# Search over share of Sr replaced by Ca for a prescribed lattice parameter c of Sr2ZnWO6 (P2_1/c)

Target: lattice parameter c of Sr2ZnWO6 (P2_1/c) equal to 9.39 Å, tolerance 0.01 Å. Variable: share of Sr replaced by Ca. Method: LDA. Program: VASP. Runs are available only at the following settings: 0, 25, 50, 75 and 100 %.

The first run is made at 50 % and gives 9.45 Å.

The value is too high, and the direction of change is not yet known. A second run at 25 % gives 9.54 Å.

Assuming a linear dependence between the last two runs gives 67 %. The closest setting available, 75 %, yields 9.39 Å.

This meets the target within the tolerance, which concludes the search.